### Controlling the volume per atom of LaPd2As2 (I4/mmm) with the share of As replaced by P

The task is to find the share of As replaced by P that gives LaPd2As2 (I4/mmm) a volume per atom of 17.31 Å³ within 0.09 Å³. Each run is an LDA calculation in Quantum ESPRESSO. The set of possible settings is fixed: 0, 25, 50, 75 and 100 %.

At 50 %, the first calculation gives 17.75 Å³. Too high, and one result says nothing about the direction. The next run, at 100 %, gives 16.78 Å³. Drawing a straight line through the last two results gives roughly 73 %. The next run is at 75 %, the nearest available setting, and gives 17.28 Å³. The value is acceptably close to 17.31 Å³, so no further runs are needed.

Below is each run in turn, in the same order as in the text above.

| share replaced (%) | volume per atom (Å³) |
|---|---|
| 50 | 17.75 |
| 100 | 16.78 |
| 75 | 17.28 |